Which share of Se replaced by N gives ScSe (rock salt) the mean nearest-neighbour distance we want?

In this exercise, we look for the share of Se replaced by N at which ScSe (rock salt) has a mean nearest-neighbour distance of 2.6077 Å, to within 0.0200 Å. The calculations use PET-OMAD-S in UPET. Keep in mind that runs exist for 0, 25, 50, 75 and 100 % only.

Starting at 75 %, we obtain 2.3732 Å. Too low so far. Since one run says nothing about the direction, we add a run at 50 %. It gives 2.4895 Å. A straight line through the last two runs reaches the target at about 25 %. The nearest available setting is 25 %, which gives 2.6022 Å. That meets the target of 2.6077 Å within the tolerance, and the search ends.